Using r2SCAN in VASP 6.6.1, the strain along [0001] under uniaxial stress was adjusted from run to run to bring the volume per atom of FeBO3 (R-3c) to 8.983 Å³, within 0.006 Å³. The available settings are limited to -0.8, 0, +0.8 and +1.6 %.

A first calculation at +1.6 % returns 9.102 Å³. The value so far is too high. Since stretching a crystal usually gives it more volume, the next run used 0 %, which gave 9.020 Å³.

From a linear estimate the target should lie at roughly -0.72 %. The run is made at -0.8 %, the closest available setting, and returns 8.979 Å³. As this is close enough to the target of 8.983 Å³, no further runs were needed.